Which of the crystals of space group I-4m2 reaches a target effective hole mass

To identify which of 12 crystals of space group I-4m2 has an effective hole mass of 2.698 mₑ within 0.100 mₑ, we calculate the candidates one at a time with PBEsol in Quantum ESPRESSO 7.5. Earlier calculations provide the band gap for every candidate, as the following table shows.

\begin{tabular}{lr}
\hline
candidate & band gap (eV) \\
\hline
Zn4CdSe3S2 & 1.184 \\
Zr2SiGeO8 & 4.690 \\
Zn3Be2Se4S & 1.889 \\
Al3As2P & 1.326 \\
YTaSiGeO8 & 3.541 \\
HfCdAs2O8 & 2.867 \\
Sc2AlN3 & 2.034 \\
Mg3Hg2Se5 & 0.532 \\
Zn2BeSeS2 & 2.327 \\
Mg3Hg2S5 & 0.950 \\
ScGa2N3 & 1.879 \\
Mg3Hg2Te5 & 0.654 \\
\hline
\end{tabular}

In earlier results for crystals of space group I-4m2, the effective hole mass is mostly larger where the band gap is larger. This guides which candidate we examine next. The first candidate, Zn4CdSe3S2, gives 0.262 mₑ. This is too low, so we turn to a crystal with a larger band gap: YTaSiGeO8, with 3.541 eV, gives 2.501 mₑ. The value falls short of the target, and we choose Zr2SiGeO8, whose band gap is larger at 4.690 eV. It gives 2.714 mₑ. This crystal meets the requirement, and no further candidates need checking.